**Screening of crystals of space group R3m by elastic constant C12**

Among 14 crystals of space group R3m, a crystal with an elastic constant C12 within 6 GPa of 44 GPa is sought. Each candidate is calculated in turn with MACE-MPA-0, using MACE.

The table below lists the volume per atom of each candidate from earlier calculations.

```
candidate,volume per atom (Å³)
AlNi2AuSb2,18.322
BaZrO2,19.870
Be3HgTe2S2,21.719
Zr3Sn2Pb5O15,14.960
MgSnSeC,22.019
Ta2Nb2VC5,10.904
In7As2P5,27.513
Hf2NiPtSn2,20.292
Mg4SiPb,24.151
CoNi3Pd4,13.395
YVNi2Sn2,19.482
ZnHg4S5,25.699
ScAgPBr,24.803
B4As2PN,11.518
```

The choice is guided by earlier results for crystals of space group R3m, in which a larger volume per atom mostly coincides with a lower elastic constant C12.

We start with AlNi2AuSb2, which gives 75 GPa. The result exceeds the target. The next candidate therefore has a larger volume per atom: Hf2NiPtSn2 (20.292 Å³), which gives 100 GPa. Against the rule of thumb, the value for Hf2NiPtSn2 departs from the target. The volume per atom is therefore only a partial guide, and the search continues. Being above the target, this calls for a larger volume per atom. Mg4SiPb, at 24.151 Å³, gives 32 GPa. The result falls short of the target. The next candidate therefore has a smaller volume per atom: MgSnSeC (22.019 Å³), which gives 33 GPa. Below the target, the search moves to a smaller volume per atom and takes Be3HgTe2S2 (21.719 Å³). This gives 39 GPa. This crystal satisfies the tolerance and is the one looked for, and the search concludes after five runs.